The question was which of these 9 crystals of space group Amm2 reaches a band gap of 2.666 eV, give or take 0.100 eV. I worked through them one by one with optB86b-vdW in VASP 6.6.1. The crystal structures I started from were relaxed with rVV10.

Here are the candidates with their mean atomic mass, which I had beforehand:

| candidate | mean atomic mass (u) |
|---|---|
| AlB3P4 | 22.9 |
| B3SbP4 | 34.8 |
| WMoS6 | 59.0 |
| WMoSe6 | 94.2 |
| BSbN2 | 40.1 |
| AlBN2 | 16.5 |
| Al2BN3 | 17.8 |
| AlB3N4 | 14.4 |
| AlB3As4 | 44.9 |

For crystals of space group Amm2, previous results suggest that a higher mean atomic mass tends to mean a smaller band gap, and I picked candidates accordingly.

I began with AlB3As4 and found a band gap of 0.470 eV.

That was too low. I tried AlBN2 next, with a mean atomic mass of 16.5 u, which is lower, and found 2.667 eV.

So this is the crystal I was looking for, and I stopped after two runs.